### Tuning the transverse strain of Zr3Hf4N7 (R-3m) by strain along [0001] under uniaxial stress

At which strain along [0001] under uniaxial stress does Zr3Hf4N7 (R-3m) have a transverse strain of 0.34 %, within 0.03 %? To be answered by MACE-MPA-0 calculations in MACE 0.3.16. Runs are available only at -1, -0.5, +0.5 and +1 %.

Initial setting -0.5 %, result 0.16 %.

-1 % was chosen next because a crystal that is stretched in one direction usually shrinks across it and the value so far is too low. It gives 0.33 %.

The result is close enough to 0.34 %. Search ends.